The task was to determine the biaxial strain in the (100) plane that brings the in-plane stress of Li2TaNbO6 (Amm2) to -1.7 GPa within 0.2 GPa. I used PET-OMat-S in UPET 0.3.1 for this. The calculations can only be carried out at -1.5, -0.75, +0.75 and +1.5 %, so the answer is limited to these settings.

I began at +1.5 %, which gave 1.6 GPa.

With the result too high, I relied on the fact that more stretching needs more tensile stress. That points towards +0.75 %, which gave 0.8 GPa.

On a straight line through the two latest runs, the target falls at about -1.59 %. The run at -1.5 %, the closest available, gave -1.7 GPa.

With this result the target is met within the tolerance, after three runs.